Finding the biaxial strain in the (100) plane that gives AgW6 (Fmmm) a chosen mean nearest-neighbour distance

At which biaxial strain in the (100) plane does the mean nearest-neighbour distance of AgW6 (Fmmm) reach 2.7090 Å, to within 0.0008 Å? Calculations with PET-OMAD-S in UPET are used to find out. Only the settings -1.6, -0.8, 0, +0.8 and +1.6 % are available for calculation.

A first calculation at -1.6 % yields 2.7055 Å. The current value is too low. It is known that stretching a crystal usually moves its atoms apart, so the appropriate next step is 0 %, for which the value is 2.7128 Å. From the last two runs, a linear estimate places the target near -0.83 %. The run at -0.8 %, the nearest available, yields 2.7091 Å. This meets the target. The setting sought is -0.8 %, where the value is 2.7091 Å, and three runs were needed to find it.